The question is which of 11 crystals that contain carbon reaches an effective electron mass of 0.14 mₑ, within 0.02 mₑ. I compute the candidates one by one with r2SCAN in GPAW 26.7.0. Before these calculations, the structures were relaxed with PBEsol.

Earlier calculations provide the minimum direct gap for each candidate, as follows.

```
candidate,minimum direct gap (eV)
Na2Zn2SeC (P4mm),1.005
Si3CO8 (C2),6.696
ZnGeSeC (I2_12_12_1),1.108
CuTeCN (R3m),1.771
CuSeCN (R3m),2.436
CaMgC2O6 (R-3),6.166
TaGaC2 (P6_3mc),1.428
CdCO3 (R-3c),4.352
ZrSnC2 (P-4m2),1.048
CaCdC2O6 (R-3),5.080
SiSnC2 (R3m),2.528
```

I chose candidates with this in mind: among crystals that contain carbon, earlier results show that the effective electron mass is mostly larger where the minimum direct gap is larger. I start with ZnGeSeC, whose effective electron mass comes out at 0.33 mₑ. Since the value is above the target, I choose Na2Zn2SeC, whose minimum direct gap is smaller at 1.005 eV. Its result is 0.15 mₑ. This crystal meets the target of 0.14 mₑ, which ends the search.